Setting biaxial strain in the (0001) plane so that Ta3Nb3V2N8 (P3m1) has the wanted volume per atom

Target: a volume per atom of 10.098 Å³ for Ta3Nb3V2N8 (P3m1), with a tolerance of 0.020 Å³. The setting to vary is the biaxial strain in the (0001) plane, and the calculations use MACE-MPA-0 in MACE. Only the settings -2.4, -1.6, -0.8 and 0 % are available, so the search is limited to these values.

The first run, at −1.6 %, gives 10.212 Å³. The current value is too high. From physics, stretching a crystal usually gives it more volume. That points us to −2.4 %, and the run gives 10.096 Å³. This is within the tolerance, so the search ends here. Interpolation between the runs puts the exact value of 10.098 Å³ at roughly −2.386 %.